**Picking one of the crystals of space group P-3m1 by its density of states near the Fermi level**

Which of these 9 crystals of space group P-3m1 has a density of states near the Fermi level of 0.72 states/eV per atom, within 0.02 states/eV per atom? To answer that, the candidates were calculated one at a time with WC in FLEUR MaX-R8.1. The crystal structures themselves had been relaxed beforehand with a different method, LDA.

The mean atomic mass of every candidate was known beforehand. Here it is:

```
candidate  mean atomic mass (u)
ZrMoN2                    53.80
CrWMo2N4                  60.47
Co2NiSi6                  38.34
Co2PtSi6                  53.50
TaVCrC                    73.97
TiTaCrC                   73.21
NbCrMo2N4                 49.10
TaCrWC                   107.20
Hf2CN                     95.75
```

Earlier results for crystals of space group P-3m1 show that those with a higher mean atomic mass mostly have a higher density of states near the Fermi level. That gives a sensible way to choose which candidate to try. The search begins with Co2NiSi6. Its density of states near the Fermi level is 0.22 states/eV per atom. Too low, so the next choice is a crystal whose mean atomic mass is higher. That is TaVCrC, at 73.97 u, and it comes out at 0.73 states/eV per atom. This crystal is the answer, since its result is within the tolerance of the target.